Search for a target electron affinity among sheets that contain sulfur

To find which of 12 sheets that contain sulfur had an electron affinity of 5.57 eV (tolerance 0.05 eV), I calculated the electron affinity candidate by candidate using GPAW 26.7.0 with LDA. The structures were not relaxed in these runs, as that had already been done with PBE+D3(BJ). Earlier calculations had given the band gap for every candidate, listed below.

\begin{tabular}{lrr}
\hline
candidate & form & band gap (eV) \\
\hline
PtSnS4 & 3 layers & 0.980 \\
ZrHf3Se4S4 & single layer & 0.498 \\
SiS2 & single layer & 3.109 \\
HfS3 & single layer & 0.884 \\
GaInSeS & turned 180°, Se over Ga & 0.959 \\
PtS2 & 2 layers & 0.673 \\
Zr2Hf2Se3S5 & single layer & 0.431 \\
Hf2TiSnS8 & single layer & 0.357 \\
Li3AlGa2S6 & 3 layers & 1.919 \\
Hf3TiS8 & 2 layers & 0.507 \\
HfTiS4 & 2 layers & 0.156 \\
SnS2 & parallel, S over Sn & 1.197 \\
\hline
\end{tabular}

I relied on a trend seen in earlier results for sheets that contain sulfur: a larger band gap mostly came with a smaller electron affinity.

1. First I calculated HfTiS4. Its electron affinity was 6.03 eV.
2. Too high, so I moved to a larger band gap and tried PtS2, whose band gap is 0.673 eV. The result was 5.04 eV.
3. A straight line through the last two results put the target at a band gap of about 0.396 eV. Of the crystals left, Zr2Hf2Se3S5 came nearest (0.431 eV), and it gave 5.58 eV.

With this crystal inside the tolerance, the search was complete after three runs.